**Adjusting the strain normal to the plane of HfSnS4 (P3m1) by biaxial strain in the (0001) plane**

This section follows a search for the biaxial strain in the (0001) plane at which the strain normal to the plane of HfSnS4 (P3m1) equals -0.6 % within 0.1 %, using PBE+D3(BJ) in VASP 6.6.1. It is worth keeping in mind that the runs are limited to a fixed set of settings, namely -2, -1, +1 and +2 %.

A first calculation at -2 % yields 1.0 %. As a crystal that is stretched in a plane usually gets thinner across it, and the present value is too high, the search moves towards +1 %. With this setting we obtain -0.6 %. With this value inside the tolerance, the search is complete after two runs.